## Target minimum direct gap for LiZr2BiSe6 (Pmm2): search over pressure

At which pressure does the minimum direct gap of LiZr2BiSe6 (Pmm2) reach 1.647 eV, within 0.008 eV? Calculations with GLLB-SC in GPAW answer this. Before these calculations, each structure was relaxed with PBEsol. Each run must use one of the following settings: 0, 0.5, 1, 1.5 and 2 GPa.

At 0 GPa, the first calculation gives 1.710 eV.

Result of the first run, at the edge of the range: too high. The search therefore moves to the only side left and runs 1 GPa, obtaining 1.643 eV.

The tolerance is met, which completes the search after two runs.